**Determination of the biaxial strain in the (0001) plane at which Nb3CoAgMo3 (R3) attains a specified mean nearest-neighbour distance**

A value of the biaxial strain in the (0001) plane is sought for which Nb3CoAgMo3 (R3) has a mean nearest-neighbour distance of 2.5380 Å, within 0.0006 Å. The mean nearest-neighbour distance is calculated with MACE-MPA-0 using MACE 0.3.16. No settings other than -0.75, 0, +0.75 and +1.5 % are available for runs.

The search is begun at -0.75 %, where 2.5251 Å is found.

A value that is too low has been obtained up to this point. Given that stretching a crystal usually moves its atoms apart, the next run is made at +0.75 %. The result is 2.5377 Å.

The result agrees with the target, 2.5380 Å, to within the tolerance. The search is therefore stopped.